The aim is to establish the biaxial strain in the (001) plane for which the density of Cr2GaAuO4 (C2/m) lies within 0.02 g/cm³ of 7.71 g/cm³. To this end, runs at several settings were made with PBEsol in the unnamed code. Calculations can be performed only at the following settings: -2, -1, 0, +1 and +2 %.

Starting at 0 %, one obtains 7.85 g/cm³. At this stage the result is too high. It is known that stretching a crystal usually lowers its density, and the search therefore moves to +1 %, where the value is 7.77 g/cm³. A linear estimate from the last two results places the target near +1.7 %. The run is therefore made at +2 %, the closest setting available, and yields 7.71 g/cm³. This result agrees with the target of 7.71 g/cm³ within the tolerance, and the search ends after three runs.